### A target band gap among crystals with the zinc-blende structure

Which of 11 crystals with the zinc-blende structure has a band gap of 1.56 eV, within 0.06 eV? We calculate band gap for one candidate at a time, at the AM05 level with Elk. Crystal structures were relaxed beforehand with r2SCAN. Below, the candidates are listed with their known mean atomic mass.

```
candidate	mean atomic mass (u)
CuBr	71.72
InN	64.41
PdTe	117.01
CuI	95.22
InSb	118.29
CdSe	95.69
CuCl	49.50
AlAs	50.95
AlP	28.98
ZnSe	72.18
AlSb	74.37
```

Guided by earlier results for crystals with the zinc-blende structure, in which a higher mean atomic mass mostly accompanies a smaller band gap, the search picks candidates accordingly.

Starting with CuBr yields 0.49 eV. Next is AlP, whose mean atomic mass of 28.98 u is lower. Its result is 1.53 eV. Matching the target of 1.56 eV, this crystal is the one sought, found after two runs.